### AlFe (CsCl type): adjusting pressure to reach a given volume per atom

Using the chgnet package at the CHGNet 0.3.0 level, we searched for the pressure giving AlFe (CsCl type) a volume per atom of 11.59 Å³, within 0.03 Å³. The settings open to us are limited to 0, 2.5, 5 and 7.5 GPa.

At 0 GPa the result is 11.82 Å³. The value so far is too high. Since pressure lowers the volume per atom, the next run uses 2.5 GPa, which gives 11.61 Å³. This is close enough to 11.59 Å³, and the search ends after two runs.